Search over 10 point defects in crystals that contain tantalum for a defect formation energy of 4.22 eV, within 0.04 eV. One SevenNet-l3i5 calculation per candidate, run in SevenNet 0.13.0. From earlier calculations, the outward shift of the neighbours of each candidate is known:

```
candidate  crystal structure                                      defect  mean outward shift of neighbours (Å)
TaNbC                   P3m1                Nb vacancy, cell of 26 atoms                                   0.1
Ta2C               CdI2 type                 C vacancy, cell of 26 atoms                                   0.0
K2TaNbO6                  Cm   K vacancy (site 1 of 2), cell of 29 atoms                                   0.0
YTaO4                   P2/c          Y-on-Ta antisite, cell of 24 atoms                                   0.2
TaNb5N6                 Pmm2   N vacancy (site 3 of 4), cell of 23 atoms                                   0.0
Li3TaO4                I-43m                Li vacancy, cell of 31 atoms                                   0.1
Ta3Nb2C5                R-3m  Ta vacancy (site 2 of 2), cell of 39 atoms                                   0.1
TaWC2                   Pmm2                Ta vacancy, cell of 31 atoms                                   0.1
TaNb5As6               P-6m2  As vacancy (site 3 of 3), cell of 35 atoms                                   0.0
TaNbO5                P2_1/m   O vacancy (site 4 of 4), cell of 27 atoms                                   0.3
```

The choice of candidates follows a trend seen earlier for point defects in crystals that contain tantalum. Those with a larger outward shift of the neighbours mostly have a higher defect formation energy. The search starts at the Nb vacancy in TaNbC, which gives a defect formation energy of 4.17 eV. Too low. The Y-on-Ta antisite in YTaO4, whose outward shift of the neighbours is 0.2 Å, is larger in outward shift of the neighbours and gives 4.20 eV. The result is close enough to 4.22 eV, and the search ends with this crystal.